10 crystals that contain sulfur are candidates. Target effective electron mass: 0.27 mₑ, within 0.01 mₑ. Each is calculated in turn with PBEsol in the unnamed code. Earlier calculations give the band gap of each candidate:

| candidate | band gap (eV) |
|---|---|
| MgHg2S3 (Imm2) | 0.536 |
| ZnGaCuS3 (Cm) | 0.579 |
| ScAlCuAgS4 (I-4) | 1.539 |
| MgZn4S4O (Imm2) | 1.584 |
| BeAg2SnS4 (I-4) | 0.846 |
| AlInS2 (C2/c) | 0.378 |
| MgZnCd2S4 (P3m1) | 1.464 |
| NaInS2 (I-42d) | 1.955 |
| In2Se2S (P1) | 1.092 |
| Li2AlInSeS3 (P1) | 2.632 |

For crystals that contain sulfur, earlier results link a larger band gap mostly to a larger effective electron mass, which guides the next choice.

Beginning with In2Se2S, the result is 0.14 mₑ. The result is too low, so MgZnCd2S4 follows, its band gap larger at 1.464 eV. Result 0.16 mₑ. The value lies below the target, and a candidate with a larger band gap is taken: MgZn4S4O (1.584 eV), which gives 0.19 mₑ. That is too low, so the next candidate has a larger band gap: NaInS2, with 1.955 eV. It gives 0.27 mₑ. This is the crystal sought, found after four runs.